# Search for a wanted volume per atom among crystals that contain manganese

Which of 11 crystals that contain manganese has a volume per atom of 32.90 Å³, within 0.50 Å³? To answer this, the volume per atom is calculated with CHGNet 0.3.0 in the chgnet package for one candidate after another.

For each candidate, the mean atomic mass is already known and is given in the following table.

\begin{tabular}{lrr}
\hline
candidate & structure & mean atomic mass (u) \\
\hline
MnCoB4 & Pmm2 & 26.19 \\
KMnBi & P4/nmm & 101.01 \\
MnFe6 & C2/m & 55.72 \\
MnTe & NiAs type & 91.27 \\
MnAlFe2 & Heusler & 48.40 \\
LiMnO2 & R3m & 23.47 \\
Mn2InBiO6 & R3 & 52.97 \\
LiMnO2 & Pmmn & 23.47 \\
Sr2HfMnO6 & P4/mmm & 50.47 \\
MnCoSi & Pnma & 47.32 \\
VMnBe & Ama2 & 38.30 \\
\hline
\end{tabular}

The selection is guided by a trend seen in earlier results for crystals that contain manganese: a higher mean atomic mass mostly comes with a larger volume per atom.

The search begins with Mn2InBiO6. Its volume per atom is 12.60 Å³. That is too low. A candidate with a higher mean atomic mass is needed, so KMnBi (101.01 u) comes next and gives 33.05 Å³. The result lies within the tolerance, which makes this the crystal the search set out to find.